# A search over share of Cl replaced by I for a chosen lattice parameter b of CoCl2 (single layer)

Calculations with PBE in SIESTA were used to determine at which share of Cl replaced by I the lattice parameter b of CoCl2 (single layer) came to 6.2183 Å, within 0.0400 Å. Runs could be performed only at 0, 25, 75 and 100 %.

At 100 %, the first run gave 6.9757 Å. At the outermost setting the value was too high. This left the settings on one side only, and of these 75 % was taken next. It gave 6.7536 Å.

Drawing a straight line through the last two results placed the target near 15 %. The closest setting available was 25 %, and it gave 6.2379 Å. This met the target within the tolerance, which concluded the search.